The question is which of 17 crystals that contain magnesium has a band gap of 2.0 eV, within 0.2 eV. I calculated the band gap for one candidate at a time, with r2SCAN in VASP.

I looked up the formation energy for each candidate in earlier calculations. The table below lists them.

| candidate | formation energy (eV/atom) |
|---|---|
| Mg2HfGeO6 (Cc) | -2.786 |
| Mg4Hg2SeS5 (P3m1) | -1.160 |
| MgZn2CdO4 (Amm2) | -1.803 |
| Mg3ZnSn2O8 (R-3m) | -2.307 |
| Mg2Cd2TeS3 (Pmmm) | -0.974 |
| MgF2 (Pa-3) | -3.819 |
| MgAl3Si8 (R-3m) | 0.240 |
| Mg3Zn3TeS5 (P3m1) | -1.202 |
| Ca3MgC4N8 (R-3m) | -0.994 |
| Mg5Te3Se2 (R3m) | -1.196 |
| Mg5HgO6 (P-6m2) | -2.408 |
| MgIn2SnO6 (P-6m2) | -1.919 |
| MgO (rock salt) | -3.040 |
| MgMn6GeSn5 (P6mm) | -0.038 |
| Mg2HgTe2S (P3m1) | -0.845 |
| MgCd3O4 (Pm-3m) | -1.601 |
| MgInBiH6 (P3m1) | 0.281 |

I went by a trend seen in earlier results for crystals that contain magnesium. Those with a higher formation energy mostly have a smaller band gap. MgZn2CdO4 came first. Its band gap is 1.1 eV. The result is below the target. I moved to a crystal with a lower formation energy, Mg3ZnSn2O8 with -2.307 eV/atom. It comes out at 1.9 eV. So this is the crystal that meets 2.0 eV.